### Which biaxial strain in the (001) plane brings the band gap of GaInO3 (Cm) to a set value

We look for the biaxial strain in the (001) plane that brings the band gap of GaInO3 (Cm) to 1.09 eV, allowing a deviation of 0.04 eV. The runs are PBE calculations carried out in CP2K 2026.2. All structures had been relaxed with PBEsol before the properties were calculated with a different method. Here the available settings are 0, +1.2, +2.4 and +3.6 %, and results exist for no others.

The search opens with a run at +3.6 %, which gives 0.99 eV.

We started at one end of the available settings, and the value there is too low. Only the settings on the opposite side can help, so the next run uses +2.4 % and yields 1.17 eV.

No available setting meets the tolerance. The settings +2.4 % and +3.6 % are neighbours and their results bracket 1.09 eV, but both miss it by too much. The best we can offer is +2.4 %, which gives 1.17 eV, while linear interpolation between the two places the target at roughly +2.9 %.